**On the thickness of a film with (11-20) faces required for a given ionisation energy of GaTlAsP (P3m1)**

Calculations with PBE, performed in GPAW 26.7.0, are used to determine the thickness of a film with (11-20) faces at which GaTlAsP (P3m1) attains an ionisation energy of 5.04 eV, to within 0.03 eV. The crystal structures had been relaxed beforehand with PBEsol. The set of settings at which calculations were possible is limited to 4.1, 6.1, 8.2 and 10.2 Å.

The search begins at 10.2 Å, where the value obtained is 4.85 eV. A value that is too low at an extreme setting leaves only one direction open. Accordingly, 6.1 Å was examined next, and it gave 5.14 eV. The target falls between the values found at 6.1 Å and 10.2 Å. An intermediate setting, 8.2 Å, is chosen next and gives 5.05 eV. The target is thus reached within the tolerance, and the search ends here.